Screening films with (100) faces that contain oxygen for a given minimum direct gap

Using VASP with PBE, we calculate the minimum direct gap of 15 films with (100) faces that contain oxygen one at a time until one comes within 0.10 eV of 2.90 eV.

For reference, the following table lists the mean nearest-neighbour distance of each candidate, taken from earlier calculations.

| candidate | crystal structure | film | mean nearest-neighbour distance (Å) |
|---|---|---|---|
| HfTiO4(100) | Pmma | 3.9 Å | 1.910 |
| Al2O3(100) | – | 12 Å, Al at the surface | 1.802 |
| HfSiO4(100) | I-4m2 | 3.7 Å | 1.773 |
| YTaO4(100) | I-4m2 | 6.0 Å | 1.984 |
| HfWO4(100) | P2_1 | 5.0 Å | 1.986 |
| NaTaO3(100) | Cmcm | 7.2 Å | 1.980 |
| LaTaSi2O8(100) | I-4m2 | 3.5 Å | 1.734 |
| Mg2Zn3O5(100) | C2/m | 10.2 Å | 2.076 |
| Cd2Sn3O8(100) | C2/m | 10.6 Å | 2.100 |
| Ga2O3(100) | C2/m | 18.2 Å | 1.888 |
| MgPbO2(100) | P4/nmm | 6.4 Å | 2.073 |
| GaPO4(100) | I-4 | 7.5 Å | 1.596 |
| ZrTiO4(100) | C2/m | 5.2 Å | 1.921 |
| MgZnO2(100) | C2/m | 12.9 Å | 2.126 |
| MgNb2O6(100) | P-42_1m | 7.1 Å | 1.887 |

The choice is guided by earlier results for films with (100) faces that contain oxygen: those whose mean nearest-neighbour distance is larger mostly have a minimum direct gap that is smaller.

We begin with YTaO4(100), whose minimum direct gap comes out as 1.94 eV. Since the result is below the target, the next candidate should have a smaller mean nearest-neighbour distance. We pick Ga2O3(100) (1.888 Å), which gives 2.01 eV. The value falls short, so we move to HfSiO4(100), with a smaller mean nearest-neighbour distance of 1.773 Å, and obtain 4.08 eV. From a linear estimate based on the last two results, the target lies at a mean nearest-neighbour distance of about 1.839 Å. Among those left, Al2O3(100) is nearest (1.802 Å) and gives 4.39 eV. Against the rule of thumb, the result for Al2O3(100) moved away from the target, so the mean nearest-neighbour distance is clearly not all that counts. The search continues. With the result above the target, we try MgNb2O6(100), whose mean nearest-neighbour distance of 1.887 Å is larger. Its result is 2.94 eV. This is the crystal we were looking for, so the search stops here.